A hunt through crystals that contain silicon for a given formation energy

Candidate by candidate, rSCAN calculations in VASP 6.6.1 test 14 crystals that contain silicon for a formation energy within 0.1000 eV/atom of −2.2296 eV/atom. Earlier work has calculated the mean nearest-neighbour distance for all candidates. The table lists them.

| candidate | mean nearest-neighbour distance (Å) |
|---|---|
| Si4Sn5C7 (P3m1) | 2.04 |
| Ti3Si5C8 (P-4) | 1.92 |
| VCoSi (half-Heusler) | 2.33 |
| SnSiO4 (P2_1) | 1.67 |
| HfSiC2 (P3m1) | 1.94 |
| Si4GeSn (I-4m2) | 2.42 |
| Si5Ge3SnC3 (P3m1) | 2.12 |
| InSi (I-4m2) | 2.77 |
| Hf3Si5C8 (P-4) | 1.95 |
| Ru4Si3Sn (R3) | 2.44 |
| Si2GeSnO8 (P1) | 1.69 |
| Ru7Si4 (P-6m2) | 2.41 |
| SiGe5Sn2 (P3m1) | 2.50 |
| ZrSiC2 (R3m) | 1.97 |

In earlier results for crystals that contain silicon, candidates whose mean nearest-neighbour distance is larger mostly have a formation energy that is higher. This guides which one the search tries. We begin with Si4GeSn, which gives 0.1046 eV/atom. To bring the value down, we try SnSiO4, with a mean nearest-neighbour distance of 1.67 Å, which is smaller. It returns −2.2384 eV/atom. After two runs, SnSiO4 delivers −2.2384 eV/atom and meets the target.